### Selecting from crystals that contain silicon by minimum direct gap

This search looks through 11 crystals that contain silicon for a minimum direct gap of 0.859 eV, within 0.200 eV. I ran r2SCAN+rVV10 calculations in VASP for one candidate after another. All structures used here had first been relaxed with r2SCAN.

The candidates and their known mean atomic mass are as follows.

| candidate | mean atomic mass (u) |
|---|---|
| SiSn (wurtzite) | 73 |
| Y12SiO20 (I23) | 43 |
| SiO2 (I-42d) | 20 |
| Si2Ge3Sn (Cc) | 65 |
| Hf3SiO8 (Immm) | 58 |
| SiGeSnO6 (P1) | 35 |
| Mg2SiGeO6 (Cc) | 25 |
| Si3Ge3N8 (P-6) | 30 |
| SiO2 (C222_1) | 20 |
| ZnSiN2 (Pna2_1) | 30 |
| TiSi2GeO8 (P3) | 25 |

Earlier results for crystals that contain silicon show that those with a higher mean atomic mass mostly have a smaller minimum direct gap. I use this to guide the choice. I started with Y12SiO20 and obtained 3.438 eV. To bring the value down, I picked Si2Ge3Sn, with a higher mean atomic mass (65 u), and got 0.793 eV. With this result inside the tolerance, I have found the crystal, after two runs.